# Setting the volume per atom of Re3B (Cmcm) by means of biaxial strain in the (001) plane

At which biaxial strain in the (001) plane does the volume per atom of Re3B (Cmcm) come to 12.261 Å³, within 0.010 Å³? The search answers this with r2SCAN calculations in VASP 6.6.1. Calculations are available only at -2.25, -1.5, -0.75 and 0 %.

The starting point is 0 %. There the value is 12.345 Å³.

A result that is too high calls for a change of setting. The change is chosen because stretching a crystal usually gives it more volume. -1.5 % is taken next. It yields 12.177 Å³.

A straight line through the last two runs reaches the target at about -0.75 %. The nearest available setting is -0.75 %. It gives 12.261 Å³.

This is within the tolerance. The search ends here.